# Target effective electron mass among crystals that contain tantalum

Search over 12 crystals that contain tantalum for an effective electron mass of 0.338 mₑ within 0.030 mₑ. Method: LDA in GPAW 26.7.0, one candidate per run. Before these calculations, the structures were relaxed using PBE. Earlier calculations give the band gap of each candidate:

```
candidate,structure,band gap (eV)
TaFeSb,half-Heusler,0.81
TaNbAl2N4O2,P1,2.75
KTaO3,cubic perovskite,1.99
TaCu3SeS3,R3m,1.73
TaAgO3,cubic perovskite,1.49
TaGaO4,Cmc2_1,2.30
TaPbAsO6,P312,1.35
LuTaPb2O6,R3,1.69
TaPb2BiO6,Amm2,1.70
Na2TaNbO6,R3,2.64
Ta3SbO10,Pm,0.99
Li2TaNbO6,R-3,2.71
```

In earlier results for crystals that contain tantalum, band gaps and effective electron masses mostly rise together, a larger band gap going with a larger effective electron mass. This guides the choice.

1. TaGaO4 comes first and yields 0.657 mₑ.
2. Too high, hence KTaO3, with band gap 1.99 eV, which is smaller. It gives 0.390 mₑ.
3. By a straight line through the last two results, the target lies at a band gap of about 1.93 eV, so TaCu3SeS3 (1.73 eV) is next: 1.090 mₑ.
4. TaCu3SeS3 contradicts the rule of thumb, moving away from the target. The band gap is not all that counts, and the search goes on. To come down, the search turns to a smaller band gap: Ta3SbO10 (band gap 0.99 eV) yields 0.637 mₑ.
5. The result is too high. TaFeSb, with the smaller band gap of 0.81 eV, follows and gives 0.330 mₑ.

This is the crystal sought. The search took five runs.